**The pressure needed for a given effective electron mass of AsI3 (R-3)**

The aim is to find the pressure that brings the effective electron mass of AsI3 (R-3) to 0.46 mₑ, to within 0.01 mₑ. Each run is a calculation with r2SCAN in GPAW. The crystal structures had been relaxed with r2SCAN+D3(BJ) before these calculations. Calculations are available only at 0, 1, 2 and 4 GPa.

The first run, at 0 GPa, gives 0.70 mₑ.

At the first setting, which lies at the edge of the range, the value was too high. The search continues on the only side left, with 1 GPa, and the result is 0.50 mₑ.

That moved toward the target without reaching it. The next run goes further, to 4 GPa, and gives 0.37 mₑ.

A straight line through the last two runs reaches the target at about 1.9 GPa. The nearest available setting is 2 GPa, which gives 0.44 mₑ.

The settings 1 GPa and 2 GPa are neighbours, and the target of 0.46 mₑ lies between their results, yet neither result falls within the tolerance. The closer of the two is 2 GPa, with 0.44 mₑ. A straight line between the two results would reach the target at about 1.7 GPa.